Finding the biaxial strain in the (001) plane at which Cd2SeS (P-4m2) reaches a given volume per atom

At which biaxial strain in the (001) plane does the volume per atom of Cd2SeS (P-4m2) come to 27.096 Å³, to within 0.030 Å³? We answer this question with PBEsol calculations in CP2K 2026.2. The admissible settings for a run are 0, +1.5, +3 and +4.5 %. No other values can be treated.

The calculation at 0 %, our starting point, gives 26.818 Å³.

As the value found so far is too low and stretching a crystal usually gives it more volume, the search continues with +1.5 %. The result at this setting is 27.013 Å³.

The change was in the right sense but too small. The next run is therefore made further on, at +3 %, and gives 27.158 Å³.

No available setting meets the target of 27.096 Å³. It lies between the results for the neighbouring settings +1.5 % and +3 %, but both fall outside the tolerance. The nearest result is that for +3 %, namely 27.158 Å³, and linear interpolation places the target at about +2.4 %.